Sought among 10 crystals with the half-Heusler structure: a Grüneisen parameter of 1.65, within 0.01. Candidates are calculated one at a time with PBEsol in VASP. Each candidate's Debye temperature is already known from earlier calculations:

| candidate | elastic Debye temperature (K) |
|---|---|
| TiCoSb | 425.1 |
| MgAgSn | 235.4 |
| YPtBi | 231.6 |
| TaNiSi | 381.1 |
| YPtSb | 272.9 |
| MgAuSn | 225.2 |
| PtIrSi | 342.6 |
| HfPtSi | 306.9 |
| TiNiSb | 379.4 |
| ScNiSb | 409.1 |

Earlier results for crystals with the half-Heusler structure show that a higher Debye temperature mostly goes with a smaller Grüneisen parameter. This guides the choice of candidates.

1. First candidate: TiCoSb, 1.57.
2. Since the target is undershot, the next candidate is TiNiSb, whose Debye temperature is lower at 379.4 K, and it returns 1.71.
3. A straight line through the last two results puts the target at a Debye temperature of about 399.0 K. Nearest among those left is ScNiSb (409.1 K), giving 1.60.
4. Linear estimate: Debye temperature of about 395.6 K. Closest remaining candidate TaNiSi (381.1 K) gives 1.62.

Search ended without a match after four runs. The results so far and the search rule place the wanted Debye temperature between 379.4 K and 381.1 K, but no untried candidate falls in that range. Closest result: TaNiSi, with 1.62.